The aim is to find, among 10 films that contain carbon, a crystal with a work function of 4.91 eV within 0.05 eV. Candidates are calculated one after another with r2SCAN in VASP 6.6.1. Earlier calculations give the mean nearest-neighbour distance for every candidate, as shown in the table.

```
candidate       crystal structure    film  mean nearest-neighbour distance (Å)
ZrTi2CN2(110)                I4mm   6.5 Å                                 2.10
Nb2PC(11-20)             P6_3/mmc   8.2 Å                                 2.24
Si3C(11-20)                  P3m1   8.5 Å                                 1.98
TaC(110)              zinc blende  17.0 Å                                 2.06
ZrVC2(11-20)                 R-3m   9.3 Å                                 2.05
Ta2NbC3(10-10)              P-3m1   5.4 Å                                 2.04
LuNi2B2C(100)              I4/mmm   3.4 Å                                 1.80
HfTiC(010)                   Cmmm  11.5 Å                                 2.17
Ta2C(10-10)             CdI2 type   8.0 Å                                 2.15
W6C5(110)                    C2/m   8.7 Å                                 2.02
```

Earlier results indicate that, for films that contain carbon, the work function is mostly smaller where the mean nearest-neighbour distance is larger. The choice of candidates follows this pattern.

The search begins with Ta2NbC3(10-10). Its work function is 4.23 eV. Too low. A smaller mean nearest-neighbour distance should help, so Si3C(11-20) (1.98 Å) comes next and yields 4.88 eV. That matches the target of 4.91 eV, so this is the crystal that was sought.